We have 8 crystals that contain gold and want one with a Debye temperature of 236 K, allowing 6 K. Calculations with MACE-MPA-0 in MACE are made for one candidate at a time. We start from values of volume per atom that were already calculated for every candidate:

```
candidate           volume per atom (Å³)
InCuAgAu (Pmm2)                   17.734
ThAu (Cmcm)                       26.432
InAuS2 (R-3m)                     24.803
Be4CdAu3 (R3)                     13.292
AuRh3 (Cu3Au type)                14.998
In2Ni3Au (P-3m1)                  15.054
K4AgAuBi2 (C2/m)                  36.413
Ta2AuPd (Pmmm)                    16.884
```

For crystals that contain gold, earlier results suggest that volume per atom and Debye temperature mostly move in opposite directions. A candidate with a larger volume per atom is therefore likely to have a lower Debye temperature, and we choose accordingly. Our first candidate, Be4CdAu3, has a Debye temperature of 270 K. The result is above the target. We therefore try Ta2AuPd, with a larger volume per atom of 16.884 Å³, and obtain 267 K. The value lies above the target. Moving to a larger volume per atom, we calculate InCuAgAu, whose volume per atom is 17.734 Å³, and get 169 K. The search stops here without finding the crystal. The rule we followed, together with what we have computed, points to a volume per atom between 16.884 Å³ and 17.734 Å³, but no candidate left to try has a value there. Of the crystals examined, Ta2AuPd came nearest, with 267 K.